The aim was a minimum direct gap of 4.65 eV for CsLiH4SO5 (Cm), within 0.02 eV, by varying the biaxial strain in the (001) plane. Calculations used PBE in CP2K. Only -3, -1.5, 0, +1.5 and +3 % are available as settings for the runs.

Starting at 0 %, we obtain 4.94 eV. This is too high. To find the direction, we made a second run at -1.5 %, which gives 5.00 eV.

The step was in the wrong direction. A run at +3 %, on the other side, gives 4.66 eV. The target was 4.65 eV, and this result is within the tolerance. The search ended after three runs.